Minimum direct gap of LaAlO3 (cubic perovskite) as a function of shear strain between [110] and [001]

Problem: at which shear strain between [110] and [001] does the minimum direct gap of LaAlO3 (cubic perovskite) reach 3.56 eV, within 0.01 eV? Calculations with PBE in Quantum ESPRESSO 7.5 answer this. The set of settings for which results can be obtained is limited to 0, +0.75, +1.5 and +2.25 %.

Starting at 0 % gives 3.62 eV.

The first run used a setting at one end of the range, and its value was too high. Only settings on one side remain, so the next run uses +0.75 %. It gives 3.59 eV.

From the last two runs, a straight line puts the target near +1.50 %. Taking the closest setting, +1.5 %, gives 3.56 eV.

This meets the target 3.56 eV within the tolerance. The search ends, having taken three runs.

For reference, the runs are tabulated here in the order in which they were carried out.

\begin{tabular}{lr}
\hline
strain (\%) & minimum direct gap (eV) \\
\hline
0 & 3.62 \\
0.75 & 3.59 \\
1.5 & 3.56 \\
\hline
\end{tabular}